### The biaxial strain in the (0001) plane that gives Si7GeSn2 (R3m) a chosen volume per atom

At what biaxial strain in the (0001) plane does Si7GeSn2 (R3m) have a volume per atom of 23.976 Å³, within 0.100 Å³? PBEsol runs in VASP are used to find out. At -3, -1.5, 0, +1.5 and +3 % a run is possible, and at no other setting.

Run one: +1.5 %, giving 23.401 Å³. So far the result is too low, and stretching a crystal usually gives it more volume. That points to +3 %, which gives 23.952 Å³. Here the search ends, since the result is within the tolerance.